Finding a wanted density among crystals of space group R3m

The task is to find, among 11 crystals of space group R3m, a crystal whose density is 5.867 g/cm³ to within 0.100 g/cm³. I run PET-OMat-S calculations in UPET for one candidate after another.

I do not need to calculate the mean atomic mass. It is known for all candidates and listed here.

| candidate | mean atomic mass (u) |
|---|---|
| ZnAlAuO4 | 50.5 |
| Li2Cd2PN | 47.3 |
| Ge2Sn5C3 | 77.5 |
| BaZn2Ni | 81.7 |
| ZnBiAsSe | 107.1 |
| Al2B3As5 | 46.1 |
| Si8SnC | 35.5 |
| ZrTiNb2N4 | 47.6 |
| Ga3Sb2As4P | 78.3 |
| In4SbAs2P | 95.2 |
| In2CuAu2Sb | 134.8 |

Earlier results on crystals of space group R3m link a higher mean atomic mass to a higher density in most cases, and I rely on that when picking candidates.

For Ga3Sb2As4P, the first crystal I calculate, the result is 4.696 g/cm³.

Since the value is too low, I choose a crystal with a higher mean atomic mass, namely In4SbAs2P at 95.2 u. Its result is 5.185 g/cm³.

A linear estimate based on the last two results points to a mean atomic mass of about 118.8 u. With 107.1 u, ZnBiAsSe is the closest candidate left. It gives 5.800 g/cm³.

That matches the target of 5.867 g/cm³, and I stop after three runs.